**Finding the right mean nearest-neighbour distance among crystals of space group C222**

Here we search 11 crystals of space group C222 for a mean nearest-neighbour distance of 1.604 Å. The tolerance is 0.030 Å. We calculate one candidate after the other with LDA in CP2K. We do not need to calculate the mean atomic mass. It is known for all candidates:

| candidate | mean atomic mass (u) |
|---|---|
| Ge2SnO6 | 40.00 |
| Y2Sc5AlN8 | 33.85 |
| Y2Sc5GaN8 | 36.52 |
| Al5InP6 | 36.30 |
| Ti2GeO6 | 29.37 |
| Si2GeO6 | 24.98 |
| Si2SnO6 | 30.10 |
| Y2Sc5InN8 | 39.34 |
| Al5InAs6 | 58.27 |
| TiSi2O6 | 22.23 |
| GaInSb2 | 107.02 |

Among crystals of space group C222, a higher mean atomic mass mostly goes with a larger mean nearest-neighbour distance, according to earlier results. That helps us pick the next candidate.

The first candidate is Al5InAs6. Its mean nearest-neighbour distance comes out as 2.451 Å.

This is too high, so we go to a crystal with a lower mean atomic mass. That is TiSi2O6, with 22.23 u. Its result is 1.628 Å.

The search is over after two runs: this crystal is the one we were looking for.